I looked for one of 11 phosphorus-doped crystals with a substitution energy of 2.1 eV within 0.1 eV, calculating the candidates one by one with PBE+D3(BJ) in GPAW 26.7.0. From earlier calculations, the distance to the site's neighbours of each candidate is as follows:

| candidate | crystal structure | defect | mean distance to neighbours (Å) |
|---|---|---|---|
| Se | P3_121 | P-doped, cell of 27 atoms | 2.33 |
| PtSnSe3S | P3m1 | P-doped, cell of 24 atoms | 2.39 |
| NbW2MoSe8 | Pmm2 | P-doped, cell of 24 atoms | 2.42 |
| W2TeS3 | P3m1 | P-doped, cell of 24 atoms | 2.44 |
| W4TeS7 | P3m1 | P-doped, cell of 36 atoms | 2.42 |
| TiMoS4 | P-6m2 | P-doped, cell of 24 atoms | 2.43 |
| NbMo3SeS7 | P3m1 | P-doped, cell of 36 atoms | 2.46 |
| W4SeS7 | Cm | P-doped, cell of 24 atoms | 2.42 |
| Mo2TeSe2S | P3m1 | P-doped, cell of 24 atoms | 2.45 |
| BiSI | Pnma | P-doped, cell of 24 atoms | 2.71 |
| WMoSe4 | Pmma | P-doped, cell of 24 atoms | 2.41 |

I chose candidates with one trend in mind: in earlier results for phosphorus-doped crystals, those with a larger distance to the site's neighbours tend to have a higher substitution energy.

P-doped PtSnSe3S was calculated first and gave a substitution energy of 0.5 eV. Too low, so I moved to a crystal with a larger distance to the site's neighbours, namely P-doped NbMo3SeS7 (2.46 Å), which gave 2.2 eV. So this is the crystal in question, and the search ended after two runs.